### Searching crystals that contain barium for a wanted formation energy

We search 14 crystals that contain barium for a formation energy of -2.3441 eV/atom, within 0.1000 eV/atom, calculating one candidate after another with LDA as implemented in Quantum ESPRESSO.

From earlier calculations, we have the following values of volume per atom for the candidates.

| candidate | volume per atom (Å³) |
|---|---|
| Ba2NCl (R-3m) | 26.0 |
| Ba3CdF8 (Pm-3m) | 17.0 |
| BaNbO3 (cubic perovskite) | 13.3 |
| BaTiS3 (Amm2) | 21.1 |
| BaSrZrPbO6 (Pmmm) | 14.4 |
| BaSr2Ti3O9 (P-3m1) | 11.8 |
| BaSrZr2O6 (Fm-3m) | 14.1 |
| Ba2Mg4Sb3As (Cm) | 29.4 |
| Ba2HfTiO6 (P4/mmm) | 13.2 |
| Ba2SbCl (R-3m) | 36.2 |
| Ba3PbSe4 (Pm-3m) | 32.7 |
| Ba2Mg4SbAs3 (Cm) | 26.9 |
| Ba2ZrTiO6 (P4/mmm) | 13.3 |
| Ba2FeCoO6 (Fm-3m) | 11.4 |

For crystals that contain barium, a larger volume per atom has mostly gone along with a higher formation energy in earlier results. That trend guides which candidate to try.

We begin with Ba2HfTiO6, whose formation energy comes out as -3.6361 eV/atom. That is too low, so we turn to a crystal with a larger volume per atom: Ba2NCl, whose volume per atom is 26.0 Å³. It gives -1.5869 eV/atom. From a linear estimate based on the last two results, the target lies at a volume per atom of about 21.3 Å³. Among those left, BaTiS3 is nearest (21.1 Å³) and gives -1.8328 eV/atom. With the result above the target, we try Ba3CdF8, whose volume per atom of 17.0 Å³ is smaller. Its result is -3.5969 eV/atom. Taken together, the results and the rule behind the search suggest that the wanted crystal has a volume per atom somewhere between 17.0 Å³ and 21.1 Å³. Among the candidates not yet tried, there is none in that range, and so the search closes without a match. Of everything computed, BaTiS3's -1.8328 eV/atom came nearest.